A crystal with a density of 5.66 g/cm³, within a tolerance of 0.20 g/cm³, is sought among 11 crystals that contain silicon. Calculations are performed one crystal at a time, with PET-MAD-S 1.6 in UPET 0.3.1. For guidance, the mean atomic mass of every candidate, known in advance, is tabulated below.

```
candidate            mean atomic mass (u)
MoSiC2 (R3m)                           37
Hf2Si3Ge5 (R3m)                        80
SiSn5N8 (Pm)                           52
Hf3Rh3SiGe2 (P-6)                     113
Si6SnC3 (Cm)                           32
SiGe2Sn (P-4m2)                        73
Cs2SiCl2F4 (I4/mmm)                    49
ZrTiSi2 (Pmm2)                         49
LiCu3Si2 (P-3m1)                       42
LaIrSi3 (I4mm)                         83
W2SiGeO8 (Cmm2)                        50
```

The choice of candidates is guided by earlier results for crystals that contain silicon, in which a higher mean atomic mass mostly goes with a higher density. Starting with LiCu3Si2, a value of 4.96 g/cm³ was obtained. Being below the target, the result points to a higher mean atomic mass. For Cs2SiCl2F4 (mean atomic mass 49 u), the calculation gave 3.57 g/cm³. The value obtained for Cs2SiCl2F4 runs counter to the rule of thumb, indicating that the mean atomic mass is not all that matters. The search is therefore continued. As the last result is too low, SiGe2Sn, with a higher mean atomic mass (73 u), was calculated next and gave 4.88 g/cm³. A linear estimate from the last two points places the target near a mean atomic mass of 87 u. The closest remaining candidate is LaIrSi3, at 83 u, which yielded 7.63 g/cm³. Joining the last two results by a straight line, the target corresponds to a mean atomic mass of approximately 76 u. The calculation for Hf2Si3Ge5, the nearest remaining candidate at 80 u, gave 5.60 g/cm³. The result lies within the tolerance, and the crystal is taken as the one that was looked for.